Target heat capacity at 300 K within crystals that contain hafnium

Among 14 crystals that contain hafnium, one with a heat capacity at 300 K of 18.8 J/(K·mol of atoms) within 0.4 J/(K·mol of atoms) is sought. PBEsol calculations in Quantum ESPRESSO, one candidate at a time.

From previous calculations, the candidates have the following volumes per atom:

```
candidate  structure  volume per atom (Å³)
HfNbB4          Pmmm                  9.40
HfInPd2      Heusler                 17.16
Hf2TiB6         R-3m                  9.35
HfBe       CsCl type                 14.81
ZrHfN2        P4/mmm                 11.58
HfInAg2      Heusler                 18.53
HfTaC2        P4/mmm                 11.52
Hf2Hg         I4/mmm                 21.00
HfO2          P2_1/c                 11.42
HfO2          rutile                 12.40
Hf2Au         I4/mmm                 19.79
HfTiB4          Pmmm                  9.12
HfAu2         I4/mmm                 17.88
HfPd2         I4/mmm                 16.45
```

The search is guided by earlier results for crystals that contain hafnium: where the volume per atom is larger, the heat capacity at 300 K is mostly higher as well. Candidate 1 is HfNbB4, with a heat capacity at 300 K of 16.3 J/(K·mol of atoms). Since the result falls short, the next pick has a larger volume per atom: HfO2 (rutile) at 12.40 Å³, yielding 19.3 J/(K·mol of atoms). By a straight line through the last two results, the target lies near a volume per atom of 11.90 Å³. ZrHfN2, at 11.58 Å³, comes nearest and gives 20.0 J/(K·mol of atoms). The result for ZrHfN2 runs against the rule of thumb, showing that more than volume per atom matters. The search continues. With the value too high, a smaller volume per atom is sought, and HfO2 (P2_1/c) (11.42 Å³) is selected. It returns 19.0 J/(K·mol of atoms). Close enough to 18.8 J/(K·mol of atoms), so this is the crystal sought.